We determine the biaxial strain in the (001) plane for which the volume per atom of Zr2HfTiO8 (I-4) comes to 11.56 Å³, within 0.03 Å³, by a sequence of calculations with MACE-MPA-0+D3(BJ) in MACE. At settings other than 0, +1, +2 and +3 %, no runs could be done.

The calculation at 0 % serves as a starting point and gives 11.18 Å³.

The current result is too low, and stretching a crystal usually gives it more volume. This fixes the side on which the next setting is chosen. At +2 % the calculation gives 11.49 Å³.

The last step went in the right direction but not far enough. The next run is at +3 %, further along, and gives 11.65 Å³.

No available setting meets the tolerance. The target of 11.56 Å³ lies between the results for the neighbouring settings +2 % and +3 %, of which +2 % comes closer, at 11.49 Å³. A straight line through the two results reaches the target near +2.4 %.